The goal is a density of states near the Fermi level of 2.264 states/eV per atom for Pd (fcc), within 0.007 states/eV per atom. We vary the thickness of a film with (111) faces and calculate each setting with PBE in GPAW 26.7.0. We can run the calculations only at 4.6, 9.1, 13.7 and 18.2 Å.

We start at 13.7 Å and get 2.312 states/eV per atom. Since the value is too high and one point gives no direction, we add a run at 4.6 Å, which yields 2.407 states/eV per atom.

The last step moves the result in the wrong direction. We turn back to 18.2 Å and get 2.264 states/eV per atom. This lies within the tolerance, so the search stops here after three runs.